## Screening crystals of space group P-6m2 by longitudinal speed of sound

The task is to find which of 12 crystals of space group P-6m2 has a longitudinal speed of sound of 4.32 km/s, to within 0.20 km/s. We work through the candidates one by one. The calculations use MACE-MPA-0 in MACE 0.3.16. The table below lists the mean nearest-neighbour distance of each candidate. These values come from earlier calculations.

```
candidate  mean nearest-neighbour distance (Å)
AlCu6Rh                                  2.596
AlGaIn2O6                                1.982
TiCo6Mo                                  2.493
MnFe2Pt                                  2.531
CrMoP2                                   2.378
Cu6RhIr                                  2.598
Nb6AlSiC4                                2.302
Th2Au3Pd                                 2.923
Cu3Ag3Sn2                                2.812
TaNb2CN2                                 2.227
Y2Te2Se                                  2.970
TiNbCo6                                  2.500
```

I used a trend from earlier results for crystals of space group P-6m2. In these, a larger mean nearest-neighbour distance mostly comes with a lower longitudinal speed of sound.

Our first candidate is AlGaIn2O6, with a calculated longitudinal speed of sound of 6.70 km/s.

The result is above the target. The next candidate should have a larger mean nearest-neighbour distance. We choose CrMoP2, at 2.378 Å. It gives 7.48 km/s.

The result for CrMoP2 moved away from the target. This goes against the rule of thumb. So mean nearest-neighbour distance is not all that counts. We continue the search. Since the result is too high, we look for a larger mean nearest-neighbour distance. Y2Te2Se has 2.970 Å. Its result is 3.66 km/s.

We draw a straight line through the last two results. It meets the target at a mean nearest-neighbour distance of about 2.868 Å. The nearest remaining crystal is Th2Au3Pd (2.923 Å). Its result is 3.01 km/s.

For Th2Au3Pd, the result went the wrong way. The rule of thumb does not hold here. The mean nearest-neighbour distance alone does not decide the result. The search goes on. Since the result is too low, we look for a smaller mean nearest-neighbour distance. Cu6RhIr has 2.598 Å. Its result is 4.48 km/s.

This is within the tolerance of the target. So this is the crystal we were looking for.